Below, 10 crystals that contain gallium are examined one at a time until one has a band gap within 0.100 eV of 2.905 eV. Each band gap is calculated with r2SCAN in VASP 6.6.1. Before these calculations, all structures had been relaxed with PBEsol.

Each candidate's mean atomic mass is known in advance and appears in the table below.

```
candidate,mean atomic mass (u)
Cr2AlGaO6 (R3),29.67
Ga4Sb2AsP (R3m),78.54
YGa2In3N6 (Amm2),54.74
GaBAs2 (P-4m2),57.59
GaInN2 (P-6m2),53.14
Ga3AsP2 (P3m1),57.67
Ga4InAs5 (R3m),76.83
NbGa3 (I4/mmm),75.52
YAlGaN3 (P2_1),37.94
ScGaN2 (R3m),35.67
```

Earlier results for crystals that contain gallium show that those with a higher mean atomic mass mostly have a smaller band gap. This guides the choice of the next candidate.

The search begins with Ga3AsP2, and the result is 1.631 eV. Since the value falls short of the target, ScGaN2 was taken next because of its lower mean atomic mass of 35.67 u. The result is 2.599 eV. Too low. Moving to a lower mean atomic mass, the search takes Cr2AlGaO6, at 29.67 u, which returns 2.808 eV. This crystal meets the target of 2.905 eV, and the search stops after three runs.